## Locating the strain along [001] under uniaxial stress at which NiSi2 (fluorite) reaches a set maximum zone-centre phonon frequency without LO shift

Find the strain along [001] under uniaxial stress for which the maximum zone-centre phonon frequency without LO shift of NiSi2 (fluorite) is 335 cm⁻¹, to within 2 cm⁻¹. The maximum zone-centre phonon frequency without LO shift comes from PET-OMAD-S calculations in UPET 0.3.1. The available settings are -2.4, -1.6, -0.8 and 0 %. There are no runs at any other setting.

We start at 0 %. That gives 316 cm⁻¹.

Too low at an extreme setting means the search can only move one way. The next run uses -1.6 % and returns 336 cm⁻¹. That is close enough to 335 cm⁻¹, within the tolerance, so the search ends after two runs.